Calculations with MACE 0.3.16 at the MACE-MPA-0+D3(BJ) level are applied to 13 crystals of four elements, one at a time, to find a crystal whose Young's modulus is 56.80 GPa within 6.00 GPa.

The formation energy of each candidate is known from earlier calculations and is listed in the following table.

```
candidate    structure  formation energy (eV/atom)
HfTiPb2O6        Fm-3m                       -2.63
Mg2ZnCdO4          R3m                       -2.13
ZrPtSe2S2           Pm                       -0.88
LiGa2AgSe4         I-4                       -0.68
InCuSeS             Cc                       -0.48
ZnCdPbO4          Pmma                       -1.28
Al4SbAs2P         P3m1                       -0.34
NaSc2AgO4         C2/m                       -2.72
Zn2Cd2TeSe3       Fmm2                       -0.55
LaGaB2O6            R3                       -2.76
Rb2ZnNiCl6       P-3m1                       -1.54
ZnCdSiO4          Pmma                       -1.89
Al2In2As3P        Pmm2                       -0.31
```

Among crystals of four elements, earlier results indicate that a higher formation energy mostly goes together with a lower Young's modulus, which served as a guide in selecting the next candidate.

Calculated first, Zn2Cd2TeSe3 has a Young's modulus of 45.53 GPa. The value lies below the target, which points to a candidate whose formation energy is lower. For LiGa2AgSe4, with -0.68 eV/atom, the result is 41.24 GPa. The result for LiGa2AgSe4 has moved away from the target, contrary to the rule of thumb, so the formation energy is evidently not all that matters. As the result falls short of the target, the search turns to a crystal with a lower formation energy, namely ZrPtSe2S2 (-0.88 eV/atom), and obtains 55.82 GPa. This crystal is therefore the one that was sought, and the search ended there.